Looking through crystals that contain hafnium for a set value of effective hole mass

We are looking for a crystal with an effective hole mass of 1.6 mₑ, give or take 0.1 mₑ, among 8 crystals that contain hafnium. Each candidate is calculated in turn with PW91, using VASP. The geometries used here come from an earlier relaxation with PBEsol. Earlier calculations give the following values of band gap for the candidates.

```
candidate            band gap (eV)
SrHf2PbS6 (Amm2)             1.009
Y2HfTiO7 (Cm)                4.209
Zr3HfO8 (R-3m)               3.445
SrHf2PbSe6 (Amm2)            0.501
Zr2HfSnO8 (I-4)              3.819
Y2ZrHfO7 (Cm)                4.525
SrHf2PbO6 (Amm2)             3.477
Hf3SnPb2O9 (P4/mmm)          2.180
```

The choice is steered by earlier results for crystals that contain hafnium, in which band gap and effective hole mass mostly rise together, a larger band gap going with a larger effective hole mass. We begin with SrHf2PbSe6. Its effective hole mass is calculated as 0.3 mₑ. That is too low, so a crystal with a larger band gap is next: Zr2HfSnO8, whose band gap is 3.819 eV. It gives 1.5 mₑ. That matches the target of 1.6 mₑ. Search closed after two runs.